### Search among crystals of four elements for a target volume per atom

Which of 13 crystals of four elements has a volume per atom of 12.239 Å³, within 0.300 Å³? The volume per atom is calculated with MACE-MPA-0 in MACE 0.3.16, one candidate at a time. The table below gives the known mean atomic mass of every candidate.

\begin{tabular}{lr}
\hline
candidate & mean atomic mass (u) \\
\hline
Li8Ag4Bi3Sb (P-43m) & 77.2 \\
CaHfB4C4 (P4/m) & 31.0 \\
ScZnInO4 (R3m) & 41.3 \\
MnIn4FeO8 (F-43m) & 49.9 \\
TaNbAg2S6 (Pmc2\_1) & 68.2 \\
Li4HgRh2Pb (R3m) & 80.2 \\
MgGeSn2N4 (C2) & 48.8 \\
KLaTi2O6 (Amm2) & 37.0 \\
Sr2ZrSnO6 (P4/mbm) & 48.1 \\
La2HgSnO6 (P4/mmm) & 69.3 \\
HfNb2SnO8 (P-4m2) & 50.9 \\
Si3GeSnC5 (C222\_1) & 33.6 \\
Ti4HgPbC2 (P-6m2) & 77.9 \\
\hline
\end{tabular}

For crystals of four elements, previous results indicate that the volume per atom is mostly larger where the mean atomic mass is higher. Candidates are chosen accordingly. Starting with Li8Ag4Bi3Sb, the result is 19.417 Å³. This is too high, so a crystal with a lower mean atomic mass is taken next: ScZnInO4, whose mean atomic mass is 41.3 u. It gives 13.096 Å³. A linear estimate places the target at a mean atomic mass of about 36.4 u. Among the remaining candidates, KLaTi2O6 is nearest with 37.0 u, and its result is 12.276 Å³. With the target at 12.239 Å³, this result is close enough, and the search concludes with this crystal.